Identification of a crystal with a given substitution energy from among cadmium-doped crystals

From 13 cadmium-doped crystals, a crystal is to be identified whose substitution energy is 6.8 eV, within 0.2 eV. The substitution energy is obtained one candidate at a time from PBE calculations in the unnamed code.

The values of distance to the site's neighbours from earlier calculations are collected in the following table.

```
candidate	crystal structure	defect	mean distance to neighbours (Å)
CsCaCl3	Cmmm	Cd-doped, −1.5% biaxial strain in the (110) plane, cell of 30 atoms	2.6600
ZnHg2Te3	C2	Cd-doped, cell of 24 atoms	2.8056
AlGaFeCo	P4mm	Cd-doped, cell of 32 atoms	2.5777
In2Ni3S2	R-3m	Cd-doped, cell of 28 atoms	2.8122
Sc4In3N7	C2/m	Cd-doped, cell of 28 atoms	2.4071
AlGa2In2Sb5	R3m	Cd-doped, cell of 40 atoms	2.8118
ScAlMgO4	R3m	Cd-doped, cell of 28 atoms	2.1318
NaMnO2	P2/c	Cd-doped, cell of 32 atoms	2.3695
Sc3In2N5	C2/m	Cd-doped, cell of 30 atoms	2.3945
NiPd5	P-3m1	Cd-doped, cell of 24 atoms	2.8111
AlGa3As2P2	Cm	Cd-doped, cell of 32 atoms	2.5579
AlAgSe2	I2_12_12_1	Cd-doped, −1.5% biaxial strain in the (100) plane, cell of 32 atoms	2.7373
Mg5Al3	Amm2	Cd-doped, cell of 64 atoms	3.0939
```

Among cadmium-doped crystals, the substitution energy has in earlier results mostly fallen as the distance to the site's neighbours rises, and the search is guided accordingly. The first candidate is Cd-doped CsCaCl3, whose substitution energy comes out as 4.0 eV. The result lies below the target. The next choice is therefore Cd-doped NaMnO2, whose distance to the site's neighbours of 2.3695 Å is smaller. Its result is 2.9 eV. Against the rule of thumb, the result for Cd-doped NaMnO2 lies further from the target. Evidently the distance to the site's neighbours does not account for everything, and the search goes on. As the value falls short of the target, the next candidate should have a smaller distance to the site's neighbours. This is Cd-doped ScAlMgO4, at 2.1318 Å, which gives 6.9 eV. The result matches the target of 6.8 eV within the tolerance, so this crystal is the one looked for, found after three runs.